**Finding the strain along [001] under uniaxial stress at which CoCu2SnSe4 (Fmm2) reaches a target mean nearest-neighbour distance**

At which strain along [001] under uniaxial stress does the mean nearest-neighbour distance of CoCu2SnSe4 (Fmm2) come to 2.3675 Å, within 0.0006 Å? Calculations with PBEsol, run in VASP, are used to settle this. No runs can be made between the listed settings, which are -3, -1.5, 0, +1.5 and +3 %.

The first run, at -3 %, gives 2.3646 Å. The latest result is too low. The next setting is taken from the side indicated by the fact that stretching a crystal usually moves its atoms apart, so the search proceeds to 0 %, where the value is 2.3701 Å. Following a straight line through the previous two runs, the target should lie near -1.4 %. The nearest setting that can be used is -1.5 %, and it yields 2.3672 Å. The value is close enough to the target, and the workflow ends the search at this point.